Sought: the pressure at which the lattice parameter c of Mg3Zn2O5 (R-3m) reaches 36.805 Å, within 0.030 Å. This is answered by calculations with PBE in VASP 6.6.1. Only the settings 0, 2, 4 and 8 GPa can be used for runs.

The search begins at 0 GPa, which gives 37.099 Å.

So far the result is too high. It is known that pressure usually shortens the lattice parameters. The next setting was therefore 4 GPa, which gave 36.808 Å. This is within the tolerance of the target, and the search ends.